Finding a crystal with a target maximum zone-centre phonon frequency without LO shift among crystals of three elements

Goal: find, among 15 crystals of three elements, one with a maximum zone-centre phonon frequency without LO shift of 133.65 cm⁻¹ (±30.00 cm⁻¹). Each candidate is calculated in turn with PBEsol in Quantum ESPRESSO. Previous calculations provide the volume per atom for each candidate, listed below.

```
candidate             volume per atom (Å³)
CsZnP (P-6m2)                         27.1
ScInN2 (P-6m2)                        13.9
NaCaP (P-62m)                         22.2
Rb3TaO8 (I-42m)                       16.5
CsRbCl2 (P-3m1)                       37.7
Sc3GaPb (Pm-3m)                       24.9
AlInO3 (R-3c)                          9.9
In3Sb2P (Imm2)                        31.2
NbRuP (half-Heusler)                  16.1
NaGaSe2 (I4/mcm)                      22.4
VAuO3 (R-3)                           11.8
ZrZnO3 (R3c)                          11.6
NbAlIr2 (P4/mmm)                      14.5
Y2SeO2 (P-3m1)                        16.9
Rb2PdC2 (P-3m1)                       25.8
```

Among crystals of three elements, those with a larger volume per atom have mostly had a lower maximum zone-centre phonon frequency without LO shift in earlier results. That guides which candidate to try. First up: Sc3GaPb, giving 351.45 cm⁻¹. Above the target. A larger volume per atom is tried with CsZnP (27.1 Å³), which gives 316.67 cm⁻¹. Since the value is too high, the next candidate is In3Sb2P, whose volume per atom is larger (31.2 Å³). Result: 301.64 cm⁻¹. Too high. A larger volume per atom should help, so CsRbCl2 (37.7 Å³) comes next and yields 143.13 cm⁻¹. It matches 133.65 cm⁻¹, which ends the search after four runs.